Which of 8 crystals of 5 elements has a density of 6.4 g/cm³, within 0.1 g/cm³? The density is calculated with PBEsol in VASP, one candidate at a time.

The table below lists the mean atomic mass of every candidate, known beforehand.

<table>
<tr><th>candidate</th><th>structure</th><th>mean atomic mass (u)</th></tr>
<tr><td>Al2In6SbAsP6</td><td>Cm</td><td>70.34</td></tr>
<tr><td>Al2Ga3InSb4As2</td><td>C2</td><td>84.57</td></tr>
<tr><td>AlCdAgHgTe4</td><td>I-4</td><td>119.78</td></tr>
<tr><td>MgSc3ZnAlO8</td><td>R3m</td><td>27.11</td></tr>
<tr><td>Sc2AlGa3P3N3</td><td>Cm</td><td>38.42</td></tr>
<tr><td>Cd2Ge2Bi2AsP</td><td>C2</td><td>111.74</td></tr>
<tr><td>ZnInCdCuS4</td><td>I-4</td><td>60.55</td></tr>
<tr><td>Sr3Al6InCd2Sb3</td><td>P31m</td><td>75.31</td></tr>
</table>

Earlier results hold a useful trend for crystals of 5 elements. Their densities mostly rise with their mean atomic masses, so a higher mean atomic mass points to a higher density, and this guides the choice.

First comes Cd2Ge2Bi2AsP, whose density is 6.6 g/cm³.

Too high, so we move to a lower mean atomic mass. For Al2Ga3InSb4As2, with 84.57 u, the result is 6.4 g/cm³.

This is the crystal sought. It was found after two runs.